For 13 crystals that contain carbon, the effective hole mass is calculated successively with PBE in VASP 6.6.1 until one is found with a value of 1.723 mₑ, within 0.090 mₑ.

Earlier calculations provide the minimum direct gap of each candidate, as listed in the following table.

```
candidate	structure	minimum direct gap (eV)
Mg2Te3C2O3	C2	1.24
NbGaC2	P6_3mc	0.98
Si5SnC6	P31m	2.47
ZrSiC2	Cm	0.35
SiCO4	I-4	7.14
SiGeC14	Imm2	1.55
Si7C	I-42m	0.38
GeC2O6	C2	4.51
Ti3CO8	P3m1	2.67
SiC2	Imm2	1.71
TiSi2C3	I-4m2	0.85
SiCO4	P2_1	5.82
CaCO3	R-3c	5.10
```

Prior results for crystals that contain carbon suggest that the effective hole mass is mostly larger where the minimum direct gap is larger, and the search makes use of this relation.

The initial candidate, TiSi2C3, gives a value of 0.727 mₑ. Because this value is below the target, the next calculation concerns Ti3CO8, whose minimum direct gap is larger, at 2.67 eV. It returns 1.770 mₑ. The result matches the target of 1.723 mₑ, so this crystal is the one sought, found after two runs.